Here is how I looked for the thickness of a film with (110) faces that brings the band gap of ThSiO4 (I4_1/amd) to 3.88 eV, within 0.02 eV. All runs used PBEsol in the unnamed plane-wave code. The setup allows runs at 5, 7.6, 10.1 and 12.6 Å, but not at any other setting.

First I tried 7.6 Å and got 4.11 eV. Since the value was too high and a single run gives no direction, I tried 12.6 Å next and got 4.30 eV. The step moved away from the target, so the next run was at 5 Å, on the other side, giving 3.88 eV. This lands close enough to the target of 3.88 eV, and the search ended after three runs.